# Finding a target band gap among crystals that contain zinc

Which of 11 crystals that contain zinc has a band gap of 0.91 eV, within 0.10 eV? The band gap is calculated with B3PW91 in VASP 6.6.1, one candidate at a time. These values rest on structures relaxed earlier with r2SCAN. We already have the mean atomic mass for all candidates, as listed here.

| candidate | structure | mean atomic mass (u) |
|---|---|---|
| Cu2ZnSnSe4 | I-4 | 78.4 |
| Ta2ZnO6 | P4_2/mnm | 58.1 |
| Cu2ZnSnS4 | I-42m | 54.9 |
| ZnGaNO | Pmc2_1 | 41.3 |
| Zn2Cd2TeS3 | R3m | 72.4 |
| ZnS | P6_3mc | 48.7 |
| ZnInNO | Pmc2_1 | 52.6 |
| Cu2ZnSnSe4 | I-42m | 78.4 |
| ZnAlNO | Pmc2_1 | 30.6 |
| Zn6SeS5 | P3m1 | 52.6 |
| Cu2ZnSnS4 | I-4 | 54.9 |

To choose among the candidates, we use what earlier results show for crystals that contain zinc: a higher mean atomic mass mostly comes with a smaller band gap. For ZnAlNO, the first candidate, the result is 3.78 eV. Too high, so a higher mean atomic mass is wanted next. Cu2ZnSnS4 (I-42m), with 54.9 u, gives 1.48 eV. A straight line through the last two results puts the target at a mean atomic mass of about 60.9 u. Of the crystals left, Ta2ZnO6 comes nearest, at 58.1 u, and gives 4.71 eV. For Ta2ZnO6 the value went the wrong way. This shows that mean atomic mass is only a rough guide, and the search continues. Since the value lies above the target, we take Cu2ZnSnSe4 (I-42m), whose mean atomic mass is higher at 78.4 u. Its result is 0.88 eV. That matches the target 0.91 eV within the tolerance, and the search ends after four runs.